# Finding the right biaxial strain in the (001) plane for a chosen mean nearest-neighbour distance in AlGaInP3 (Imm2)

Calculations with revPBE, run in GPAW, are used here to find the biaxial strain in the (001) plane that brings the mean nearest-neighbour distance of AlGaInP3 (Imm2) to 2.4596 Å within 0.0010 Å. The search is confined to 0, +1, +2 and +3 %, as these are the only settings at which runs can be made.

The first run, at +1 %, gives 2.4502 Å. The result so far is too low, and physics points the way: stretching a crystal usually moves its atoms apart. Moving accordingly to +2 % gives 2.4593 Å. At +2 %, with 2.4593 Å, the target of 2.4596 Å is reached within the tolerance.